# Strain along [010] under uniaxial stress as a means to set the minimum direct gap of Zr3HfO8 (C2/m)

The question is at which strain along [010] under uniaxial stress the minimum direct gap of Zr3HfO8 (C2/m) reaches 3.61 eV, within 0.01 eV. Calculations with BLYP in Quantum ESPRESSO answer it. The structures used here come from an earlier relaxation with PBEsol. Values can be obtained at -4.5, -3, -1.5 and 0 %, but not in between.

A first run is made at −3 %. The result is 3.69 eV.

The result is too high, but one run cannot show which way to move. A second run at −4.5 % gives 3.61 eV. The result is close enough to the target. The search took two runs.